The search covers 11 crystals that contain tin. Its aim is a band gap of 1.73 eV, within 0.08 eV. Each step is one calculation with PBEsol in VASP.

Each candidate has a mean nearest-neighbour distance from earlier calculations. These values are collected in the table.

| candidate | structure | mean nearest-neighbour distance (Å) |
|---|---|---|
| BaFeSn2O6 | P4/mmm | 2.17 |
| Mg2GeSn5O8 | Pm | 2.07 |
| CuAgAu4Sn6 | P3m1 | 2.74 |
| SnPb3O8 | Immm | 2.11 |
| MgZnSnSe4 | Aem2 | 2.50 |
| Si7Sn | R-3m | 2.39 |
| Ti3SnO8 | Immm | 1.96 |
| ZnSn4Te4Se | R3m | 2.98 |
| NaLaSn2O6 | I-42m | 2.14 |
| GaAgSnS4 | I-4 | 2.34 |
| SnSiO4 | I-4 | 1.69 |

The choice of candidate follows a rule for crystals that contain tin. In earlier results, a larger mean nearest-neighbour distance mostly came with a smaller band gap.

1. The calculation for BaFeSn2O6 comes first. Its band gap is 0.00 eV.
2. A result that is too low calls for a smaller mean nearest-neighbour distance. The candidate SnSiO4 has 1.69 Å. It yields 3.25 eV.
3. If the last two results are joined by a straight line, the target corresponds to a mean nearest-neighbour distance of roughly 1.91 Å. Among those not yet calculated, Ti3SnO8 (1.96 Å) is nearest, and the result is 1.71 eV.

This crystal meets the target of 1.73 eV. The search ends here.